A screen of films that contain sulfur by electron affinity

This part of the data set asks which of 13 films that contain sulfur has an electron affinity of 3.249 eV, within 0.090 eV. The electron affinity is calculated for one candidate at a time with HSE06@PBE in GPAW. The crystal structures had been relaxed with PBEsol before these calculations were made.

The following table collects the band gap of the candidates, as found in earlier calculations.

```
candidate,crystal structure,film,band gap (eV)
Pb6TeSe2S3(100),C2/m,19.2 Å,0.61
Ge2TeS(010),Cm,4.0 Å,1.50
NaLiS2(010),C2/m,4.6 Å,2.97
Na2Zn2S3(010),P2_1/c,10.6 Å,3.46
BaPbS2(11-20),R-3m,4.3 Å,3.22
Pb2SeS(11-20),R-3m,8.5 Å,1.73
Ge3Sn3Te3SeS2(010),Cm,18.6 Å,0.78
Pt3SeS2(101),–,"9 Å, Se at the surface",0.94
In2SeS(100),Pmn2_1,6.1 Å,1.28
MgCdSeS(11-20),P3m1,4.2 Å,3.71
MgZnS2(11-20),R3m,7.8 Å,3.99
Na3LiS4(11-20),P-6m2,8.6 Å,2.38
NaInS2(11-20),R-3m,3.8 Å,3.54
```

Within films that contain sulfur, previous results show an opposite trend between the two properties: as the band gap increases, the electron affinity mostly decreases. The next candidate is chosen with this in mind.

The search starts with Ge3Sn3Te3SeS2(010), whose electron affinity turns out to be 3.920 eV.

Too high, so the next choice is Pb2SeS(11-20), whose band gap is larger (1.73 eV). The result is 3.271 eV.

This crystal fits the search, and no further candidates are needed.